**Strain along [001] under uniaxial stress as a control on the density of Hf3TiN4 (Pmm2)**

Which strain along [001] under uniaxial stress gives Hf3TiN4 (Pmm2) a density of 11.85 g/cm³, within 0.01 g/cm³? We answer this with PBE calculations in VASP 6.6.1. We restrict the search to -2.25, -1.5, -0.75 and 0 %, since these are the only settings at which a run is possible.

The first run, at 0 %, gives 11.83 g/cm³. The last value is too low, and stretching a crystal usually lowers its density. So we step to -1.5 %, where the calculation returns 11.93 g/cm³. Since -1.5 % and 0 % bracket the target, we try -0.75 %, which lies between them, and get 11.88 g/cm³. The target, 11.85 g/cm³, lies between the results for -0.75 % and 0 %, but neither is within the tolerance. The closest is 0 %, with 11.83 g/cm³. A straight line between the two results reaches the target at about -0.30 %.